A crystal with a target effective electron mass among crystals that contain nitrogen

Which of 14 crystals that contain nitrogen has an effective electron mass of 0.82 mₑ, within 0.03 mₑ? I calculated the effective electron mass for one candidate at a time, using PBEsol in VASP 6.6.1. For each candidate, the minimum direct gap is known from previous calculations:

```
candidate	structure	minimum direct gap (eV)
Sn3N4	I-43d	0.3
ScGaAsN	P3m1	1.3
YScInN3	Imm2	1.5
YGa4InN6	P3m1	0.8
Hf2SiN4	I-42d	1.6
Sc2AlInN4	Cm	1.5
Zr2CN4	P-3m1	2.2
TiBN2Cl	I-4m2	1.4
Sc2AlInN4	R-3m	2.0
YGaInN3	P3m1	1.4
Sc3Al2InN6	Pmm2	0.9
AlGaIn2N4	I-4	1.0
YSc4In2N7	R3m	1.3
Al2Ga2InN5	Cm	1.6
```

Among crystals that contain nitrogen, a larger minimum direct gap has mostly gone with a larger effective electron mass in earlier results. That guided the choice here.

The first candidate is YSc4In2N7, with an effective electron mass of 0.47 mₑ. The result is below the target, so I took Hf2SiN4, with a larger minimum direct gap of 1.6 eV. It gives 0.50 mₑ. Since the value is too low, the next choice is Sc2AlInN4 (R-3m), whose minimum direct gap is larger at 2.0 eV. The result is 0.52 mₑ. Below the target. Zr2CN4 has a larger minimum direct gap, 2.2 eV, and gives 0.80 mₑ. That meets the target of 0.82 mₑ, and the search stops after four runs.